Adjusting pressure to reach a target band gap in Ga4As3P (P3m1)

We want the pressure at which Ga4As3P (P3m1) has a band gap of 1.342 eV, with a tolerance of 0.020 eV. Each run is an HSE06@PBE calculation in GPAW. Before these calculations, the structures had been relaxed with PBE, which is a different method. Runs can be done at 0, 1.5, 3, 4.5 and 6 GPa, and at no other setting.

We start at 0 GPa. The result is 1.176 eV. The result of the first run, made at the edge of the range of settings, was below the target. This leaves settings on one side only. Of these, 3 GPa is run next, with the result 1.429 eV. The linear estimate from the last two runs is about 2.0 GPa. At 1.5 GPa, the nearest available setting, the result is 1.334 eV. This result is within the tolerance, and the search ends after three runs.